## Finding a crystal with a given defect formation energy among copper vacancies in crystals that contain copper

This example searches among 9 copper vacancies in crystals that contain copper. The goal is a defect formation energy of 1.04 eV, within 0.03 eV. Each run calculates one candidate with PET-OMAD-S in UPET.

Each candidate's maximum shift of a host atom is known from earlier calculations and is shown in the table.

```
candidate   crystal structure                                                      defect  max. shift of a host atom (Å)
Al5Cu4Ag                   Cm  Cu vacancy (next to 2 Ag, 7 Al and 3 Cu), cell of 29 atoms                            0.1
Ga4InCu3O8               Pmm2                  Cu vacancy (site 2 of 3), cell of 31 atoms                            0.5
LiIn2CuSe4                I-4                                Cu vacancy, cell of 31 atoms                            0.1
CaCu5                  P6/mmm                  Cu vacancy (8-fold site), cell of 35 atoms                            0.0
AlCu6Sn                  Pmm2                  Cu vacancy (site 1 of 4), cell of 31 atoms                            0.1
Mg3CdCu8                P-4m2                  Cu vacancy (site 1 of 2), cell of 23 atoms                            0.0
Al5Cu                   P-3m1                                Cu vacancy, cell of 47 atoms                            0.1
Ga2Cu                  P4/mmm                                Cu vacancy, cell of 23 atoms                            0.1
YAl8Cu4                I4/mmm                                Cu vacancy, cell of 25 atoms                            0.1
```

What do earlier results tell us? For copper vacancies in crystals that contain copper, the defect formation energy is mostly lower when the maximum shift of a host atom is larger. We pick candidates with this in mind. The first candidate is the Cu vacancy in Al5Cu. Its defect formation energy comes out as 0.65 eV. This is too low. So we pick a crystal with a smaller maximum shift of a host atom: the Cu vacancy in CaCu5, with 0.0 Å. It gives 1.05 eV. This crystal meets the target of 1.04 eV. We stop after two runs.